The question here is at which biaxial strain in the (10-10) plane the band gap of SiC (P3m1) reaches 3.10 eV, within 0.01 eV. We answer it with calculations using GLLB-SC in GPAW. The atomic positions and cell shapes were taken from a prior relaxation with r2SCAN. Keep in mind that runs exist for 0, +0.5, +1 and +1.5 % only.

A first calculation at +0.5 % yields 3.01 eV. Too low. Since one point says nothing about the direction, we make a second run at +1.5 %, which gives 2.84 eV. Drawing a straight line through the last two results, we expect the target at about -0.03 %. The run at 0 %, the nearest setting we can use, gives 3.10 eV. This is within the tolerance, so the search stops here.